**Selection among crystals of space group R3m by effective electron mass**

The target is an effective electron mass of 0.129 mₑ, within 0.030 mₑ. The candidates are 11 crystals of space group R3m. One candidate at a time is calculated with PBE+D3 in CP2K. The table below lists one value per candidate. That value is the minimum direct gap, taken from earlier calculations.

```
candidate   minimum direct gap (eV)
ZnSiN2                        0.787
AlBAs2                        0.516
CuCNO                         1.886
MgZn3HgTe5                    0.536
CuCSN                         2.477
Al4As3P                       2.048
ZnCdTe2                       0.667
HgPbSe2                       0.756
AuSbSeS                       1.444
Al6GaN7                       3.275
AlB3N4                        4.071
```

This search draws on earlier results for crystals of space group R3m. In those, the effective electron mass was mostly larger when the minimum direct gap was larger. The next candidate is chosen accordingly.

The calculation for Al4As3P comes first. Its effective electron mass is 0.331 mₑ. The value is too high. The search moves to a smaller minimum direct gap. For CuCNO, with 1.886 eV, the result is 0.703 mₑ. The step to CuCNO went the wrong way. The rule of thumb does not always hold. The minimum direct gap is one factor among others. To lower the result, AlBAs2, with a smaller minimum direct gap of 0.516 eV, is calculated next: 0.128 mₑ. This crystal meets the target of 0.129 mₑ. The search ends here.